## Finding the biaxial strain in the (0001) plane at which Ta3Nb2VN6 (P3) reaches a wanted mean nearest-neighbour distance

This search targets a mean nearest-neighbour distance of 2.092 Å (within 0.002 Å) for Ta3Nb2VN6 (P3), varying the biaxial strain in the (0001) plane. All runs use PBE in the unnamed code. Runs can be performed at -1.2, 0, +1.2 and +2.4 %, but not at any intermediate setting.

The first calculation, at 0 %, yields 2.076 Å. The result so far is too low. Since stretching a crystal usually moves its atoms apart, we move to +2.4 %, which gives 2.106 Å. Fitting a straight line to the last two runs gives about +1.3 %. Running at +1.2 %, the nearest setting, yields 2.091 Å. This is within the tolerance, so the search ends here after three runs.